At which pressure does the net spin moment per atom of NdFeO3 (cubic perovskite) reach 1.47 μB, within 0.01 μB? Calculations with LAK in VASP 6.6.1 answer this. Structures used here come from an earlier relaxation with PBEsol. The available settings are limited to 0, 5, 10, 15 and 20 GPa.

Starting at 0 GPa gives a value of 1.51 μB.
The starting setting lay at the limit of the range, and its value exceeded the target. All remaining candidates lay on one side of it. 5 GPa was tried next and gave 1.47 μB.
This is within the tolerance. The search ends after two runs.